# Searching crystals of the CsCl type for a chosen linear thermal expansion coefficient at 300 K

Question: which of 13 crystals of the CsCl type has a linear thermal expansion coefficient at 300 K of 14.36 ×10⁻⁶/K, within 0.50 ×10⁻⁶/K? We calculate the linear thermal expansion coefficient at 300 K one candidate at a time, using LDA in VASP.

The bulk modulus of every candidate is already known from earlier calculations. Here they are.

```
candidate,bulk modulus (GPa)
BePd,206.86
MgAg,81.95
AlRh,225.18
InRh,190.56
AlRu,234.04
VMo,257.13
CaPd,71.39
CaHg,49.72
YTl,69.69
AlCo,207.53
MgRh,141.24
MgHg,63.44
VCr,256.38
```

The choice is guided by earlier results for crystals of the CsCl type. They show that a higher bulk modulus mostly comes with a smaller linear thermal expansion coefficient at 300 K.

For InRh, the first candidate, we get 10.74 ×10⁻⁶/K.

The value falls short. MgRh has a lower bulk modulus, namely 141.24 GPa. We calculate it and get 11.27 ×10⁻⁶/K.

Below target. The next choice is MgAg, with a lower bulk modulus of 81.95 GPa. Its result is 19.19 ×10⁻⁶/K.

Result: no match found. The search rule and the data so far put the bulk modulus of the wanted crystal between 81.95 GPa and 141.24 GPa. Every remaining candidate falls outside that range. Closest result: MgRh, 11.27 ×10⁻⁶/K.